The task is to pick, from 12 films that contain sodium, a crystal with an electron affinity of 0.8 eV within 0.1 eV. We calculate the electron affinity with r2SCAN in GPAW 26.7.0, one candidate at a time. Earlier calculations give the band gap for every candidate, as listed in the following table.

```
candidate,crystal structure,film,band gap (eV)
Na3BrCl2(110),I4/mmm,5.7 Å,5.630
NaF(110),rock salt,11.3 Å,5.790
NaAlGe(100),P4/nmm,8.3 Å,0.190
NaAlSi(100),P4/nmm,12.3 Å,0.167
Na2SeO4(010),Fddd,12.9 Å,4.032
Na3Bi(0001),P6_3/mmc,19.2 Å,0.439
NaCNO(11-20),R3m,6.9 Å,5.206
NaInSe2(11-20),R-3m,9.9 Å,1.448
NaHS(010),P2_1/m,9.0 Å,3.814
NaI(110),rock salt,4.5 Å,4.187
NaNO2(110),Imm2,9.1 Å,2.884
NaCoO2(11-20),R-3m,7.2 Å,0.411
```

For films that contain sodium, a larger band gap mostly goes with a smaller electron affinity, as earlier results show. We use this to choose among the candidates. A first calculation for Na3BrCl2(110) yields an electron affinity of 1.4 eV. The result is too high. Following the rule of thumb, we pick NaF(110), which has a larger band gap of 5.790 eV, and obtain 0.8 eV. That settles the search: this crystal is the one that was looked for.